Out of 11 crystals of space group I-4 that contain nitrogen, we want the one with a lattice parameter c of 6.502 Å, within 0.100 Å. Candidates are calculated in turn with PET-OMat-S+D3(BJ), using UPET.

This table gives the known mean atomic mass for every candidate.

| candidate | mean atomic mass (u) |
|---|---|
| YAlGa2N4 | 39 |
| Si5CN8 | 19 |
| Si5GeN8 | 23 |
| TiSi5N8 | 21 |
| SiGe5N8 | 36 |
| ZrSi5N8 | 25 |
| Mg2SiSnN4 | 31 |
| YScGa2N4 | 41 |
| YGa2InN4 | 50 |
| HfSi5N8 | 31 |
| Ca2TiGeN4 | 32 |

For crystals of space group I-4 that contain nitrogen, earlier results point to a pattern: when the mean atomic mass is higher, the lattice parameter c is mostly larger as well. We choose candidates with that in mind.

The first candidate is YAlGa2N4, and its lattice parameter c comes out as 9.145 Å.

Above the target, so a lower mean atomic mass is next: TiSi5N8 with 21 u. Result: 6.564 Å.

The search stops with this crystal, since it is the one we were looking for.